Which of 13 crystals of space group Cmmm has a mean nearest-neighbour distance of 1.882 Å, to within 0.030 Å? I answer it with PBEsol in the unnamed code, one candidate after another. The table below lists the mean atomic mass of each candidate, which is already known.

```
candidate  mean atomic mass (u)
Si3SnO8                    27.6
CoMo7                      91.3
TaWO4                      71.5
CoW7                      168.2
Ti2NbMoN4                  42.6
Fe4Co3Pt                   74.4
Y3HfN4                     62.7
Ta5B6                      88.1
FeCoNi6                    58.4
V5Sn                       62.2
W2Si3Ge                    87.4
KBiF4                      54.0
Si3GeO8                    23.7
```

The choice follows a trend from earlier results for crystals of space group Cmmm: a higher mean atomic mass mostly comes with a larger mean nearest-neighbour distance. For KBiF4, the first candidate, the mean nearest-neighbour distance comes out at 2.309 Å. Too high, so I move to a lower mean atomic mass. Si3GeO8 has 23.7 u and comes out at 1.781 Å. A linear estimate places the target at a mean atomic mass near 29.5 u. Among the remaining crystals, Si3SnO8 with 27.6 u is closest. It gives 1.808 Å. Too low, so I move to a higher mean atomic mass. Ti2NbMoN4 has 42.6 u and comes out at 2.133 Å. After four runs, the search ends without a match. The results so far and the rule behind the search point to a crystal with a mean atomic mass between 27.6 u and 42.6 u, but none of the untried candidates lies in that range. The closest value comes from Si3SnO8, at 1.808 Å.